## Target mean nearest-neighbour distance for Lu2S3 (R-3c) and the share of S replaced by O that gets there

Runs with PBEsol in the unnamed code are used to pin down the share of S replaced by O at which the mean nearest-neighbour distance of Lu2S3 (R-3c) equals 2.2489 Å, to within 0.0200 Å. We can run at 0, 16.7, 66.7, 83.3 and 100 % and at no other settings.

At 83.3 % the calculation returns 2.1915 Å. Too low so far. A second run at 16.7 % is needed to see which way to move. Result: 2.4343 Å. The last two runs, joined by a straight line, point to roughly 68 %. Running at 66.7 %, the nearest available, gives 2.2862 Å. Search ends without a match. The target of 2.2489 Å falls between the results for 66.7 % and 83.3 %, adjacent settings, and both miss by more than the tolerance. Best available: 66.7 %, giving 2.2862 Å. Linear interpolation puts the target at roughly 73 %.